The task is to find a defect formation energy of 2.34 eV, within 0.03 eV, among 10 tellurium vacancies in crystals that contain sulfur. Candidates are calculated one at a time using PBE+D3(BJ) in VASP 6.6.1. Earlier calculations already provide the maximum shift of a host atom for every candidate, listed here.

```
candidate,crystal structure,defect,max. shift of a host atom (Å)
TaWTeS3,P3m1,"Te vacancy, cell of 23 atoms",0.110
WMoTe2S2,P3m1,"Te vacancy (next to 3 Mo), cell of 23 atoms",0.074
Bi3SbTe5S,Pm,"Te vacancy (site 5 of 5), cell of 29 atoms",0.359
Bi2Sb2Te5S,C2/m,"Te vacancy (next to 4 Bi and 2 Sb), cell of 29 atoms",0.289
BiSb3Te5S,Cm,"Te vacancy (site 2 of 5), cell of 29 atoms",0.202
BiSb3Te4S2,R3m,"Te vacancy (site 4 of 4), cell of 29 atoms",0.413
TaNbTe2S2,P-6m2,"Te vacancy, cell of 23 atoms",0.279
Hf2TeSe2S,P3m1,"Te vacancy, +1.2% biaxial strain in the (0001) plane, cell of 23 atoms",0.035
Mo4Te3SeS4,Pm,"Te vacancy (site 3 of 3), cell of 23 atoms",0.069
ReMo3Te4S4,Pm,"Te vacancy (site 2 of 4), cell of 23 atoms",0.195
```

In earlier results for tellurium vacancies in crystals that contain sulfur, the maximum shift of a host atom and the defect formation energy mostly moved in opposite directions, with a larger maximum shift of a host atom matching a lower defect formation energy. This informs which candidate comes next. Starting with the Te vacancy in BiSb3Te4S2, we obtain 1.64 eV. To raise the value, the next candidate has a smaller maximum shift of a host atom. This is the Te vacancy in BiSb3Te5S at 0.202 Å, giving 1.59 eV. The result for the Te vacancy in BiSb3Te5S moved away from the target, against the rule of thumb, so the maximum shift of a host atom is not all that counts. The search continues. Since the value is below the target, we turn to the Te vacancy in Hf2TeSe2S, with a smaller maximum shift of a host atom of 0.035 Å. It returns 3.13 eV. A linear estimate from the last two results gives a maximum shift of a host atom of about 0.121 Å. The closest remaining candidate is the Te vacancy in TaWTeS3, at 0.110 Å, which yields 2.22 eV. Linear estimate from the last two results: a maximum shift of a host atom of about 0.100 Å. The nearest remaining candidate, the Te vacancy in WMoTe2S2 at 0.074 Å, gives 2.36 eV. That meets the target of 2.34 eV within the tolerance. The search ends here, after five runs.